Here the question is which of 13 crystals of space group C2/m reaches a band gap of 0.79 eV, within 0.09 eV. We answer it by calculating one candidate after another with PBEsol in GPAW 26.7.0 with local orbitals. A prior relaxation with r2SCAN supplies the crystal structures for these calculations. We already know the mean atomic mass of every candidate and list it below.

```
candidate  mean atomic mass (u)
Ge6TeSe5                   79.9
Pb8TeSe7                  146.1
SiGe3O8                    31.2
CsRbCu2S4                  59.2
Zn5Te3Se2                  86.8
IrTe2                     149.1
Si3Ge2                     45.9
GaIn5Sb6                  114.5
IrSe2                     116.7
Mg5Te3Se2                  66.2
Ca2TaBiO6                  56.6
In2Ge2O7                   44.3
Cd5Te3Se2                 110.3
```

The search draws on a trend among crystals of space group C2/m: in earlier results, those with a higher mean atomic mass mostly show a smaller band gap.

We begin with Cd5Te3Se2 and obtain 0.00 eV.

Too low, so we pick a crystal with a lower mean atomic mass. The choice is Ge6TeSe5, at 79.9 u, which gives 0.00 eV.

Since the value is too low, the search moves to In2Ge2O7, whose mean atomic mass is lower at 44.3 u. Its result is 1.89 eV.

A straight line through the last two results puts the target at a mean atomic mass of about 65.0 u. Of the candidates left, Mg5Te3Se2 comes nearest with 66.2 u, and it gives 0.83 eV.

This crystal fits the target of 0.79 eV, and the search concludes after four runs in total.